Calculations in SIESTA with PBE+D3 give the ionisation energy of one candidate at a time. The search covers 10 films with (010) faces. The target is 5.24 eV, within 0.05 eV. Each crystal structure was first relaxed with PBEsol, then used in these calculations.

The band gap of every candidate is known from earlier calculations. Here they are.

| candidate | crystal structure | film | band gap (eV) |
|---|---|---|---|
| Na2Ag3Cl5(010) | C2/m | 5.9 Å | 2.2 |
| LaBO3(010) | Pnma | 5.1 Å | 3.8 |
| Ga5InP6(010) | Cm | 17.5 Å | 1.0 |
| Al2GaInSb4(010) | Cm | 4.4 Å | 1.3 |
| AlIn2SbAs2(010) | Imm2 | 4.3 Å | 1.1 |
| Li2ZnGeO4(010) | C2/m | 4.4 Å | 1.6 |
| MgZn2Cd2Te5(010) | Imm2 | 4.5 Å | 2.4 |
| Si2GeN4(010) | P2_1/m | 5.9 Å | 1.6 |
| MgGeN2(010) | Pna2_1 | 13.3 Å | 2.3 |
| SiO2(010) | Cc | 13.1 Å | 1.5 |

The choice is guided by earlier results. In films with (010) faces, a larger band gap mostly comes with a higher ionisation energy.

We start with SiO2(010). The result is 6.48 eV. Too high. We move to a smaller band gap and pick Ga5InP6(010) (1.0 eV). The result is 5.22 eV. That is close enough to 5.24 eV. The search ends after two runs.